In this exercise, the biaxial strain in the (100) plane is varied until the strain normal to the plane of SiGe2C (P-4m2) lies within 0.10 % of -1.31 %. The strain normal to the plane is calculated with PBEsol in GPAW. For this exercise, the available settings are limited to -2, -1, +1 and +2 %.

The search begins at -2 %, which gives 1.40 %.

So far the result is too high, and it is known that a crystal that is stretched in a plane usually gets thinner across it. The search therefore continues with -1 % and obtains 0.66 %.

The last two runs, joined by a straight line, point to about +1.7 %. At +2 %, the nearest setting available, the result is -1.31 %.

That is close enough to -1.31 % to lie within the tolerance, so the search stops after three runs.

To summarise, the next table shows all of these runs in the order they were performed.

| strain (%) | normal strain (%) |
|---|---|
| -2 | 1.40 |
| -1 | 0.66 |
| 2 | -1.31 |